Task: among 12 crystals that contain potassium, find one with a band gap of 2.51 eV ± 0.10 eV. Candidates are calculated one by one with PBEsol in SIESTA. Geometries: relaxed earlier with r2SCAN.

The candidates are listed with their known mean atomic masses:

| candidate | structure | mean atomic mass (u) |
|---|---|---|
| Cs3KTi2Ag4Te8 | Amm2 | 110.32 |
| K3SiCl7 | P4/mbm | 35.78 |
| KLaZr2O6 | P4/mmm | 45.64 |
| K3NaCr2O8 | P-3m1 | 26.59 |
| KAuC2N2 | R-3 | 48.02 |
| KCu4Se3 | P4/mmm | 66.27 |
| K2CO3 | C2/c | 23.03 |
| K2NbBiO6 | Pmm2 | 47.61 |
| KAlSnO4 | P31c | 35.54 |
| K2CO3 | P6_3/mmc | 23.03 |
| KCdF3 | cubic perovskite | 41.70 |
| K4CdAs2 | R-3m | 59.81 |

Earlier results for crystals that contain potassium show that those with a higher mean atomic mass mostly have a smaller band gap. This trend, which holds for crystals that contain potassium, was used to guide the choice.

Cs3KTi2Ag4Te8 is calculated first: 1.03 eV. This is too low, so a crystal with a lower mean atomic mass is taken next: KCu4Se3, with 66.27 u. It gives 0.00 eV. The result for KCu4Se3 moved away from the target, against the rule of thumb. The mean atomic mass is therefore not all that counts. The search is continued. Since the result is too low, K2CO3 (C2/c) follows, its mean atomic mass being lower at 23.03 u. It gives 3.96 eV. A straight line through the last two results puts the target at a mean atomic mass of about 38.86 u. Of those left, KCdF3 comes nearest (41.70 u) and gives 3.01 eV. Linear estimate: mean atomic mass about 51.53 u. The closest remaining candidate is KAuC2N2, at 48.02 u. Result: 2.56 eV. This matches the target within the tolerance, and the search ends with this crystal.